Among 11 crystals of space group Imm2, a crystal is sought whose volume per atom is 22.28 Å³ ± 0.70 Å³. Candidates are calculated one by one with PET-OMat-S in UPET 0.3.1. For every candidate the mean atomic mass is available in advance:

| candidate | mean atomic mass (u) |
|---|---|
| Ge9Pb | 86.09 |
| Mg3TeSeS | 51.92 |
| GeBi2Te2Se2 | 129.10 |
| Mg2SiH2O5 | 15.87 |
| MgCdHg3S5 | 89.88 |
| Ga2InN3 | 49.38 |
| CoPdPt | 120.14 |
| TiTa2CrO8 | 49.15 |
| Ga5As4N | 66.23 |
| Si9Ge | 32.54 |
| ZrHf2TiVN5 | 61.70 |

In earlier results for crystals of space group Imm2, the volume per atom mostly rises with the mean atomic mass: a higher mean atomic mass goes with a larger volume per atom. The candidates are chosen accordingly. Starting with GeBi2Te2Se2, the calculated volume per atom is 32.47 Å³. Too high. Next: Ge9Pb, with a lower mean atomic mass (86.09 u). Result: 25.68 Å³. From a straight line through the two latest results, the mean atomic mass sought is about 64.55 u, so Ga5As4N, whose mean atomic mass of 66.23 u is nearest among those remaining, is calculated next. It gives 20.89 Å³. No untried candidate has a mean atomic mass in the interval from 66.23 u to 86.09 u, which is where the results and the search rule put the wanted crystal. The search therefore stops here, after three runs. Of the crystals computed, Ga5As4N came closest, with 20.89 Å³.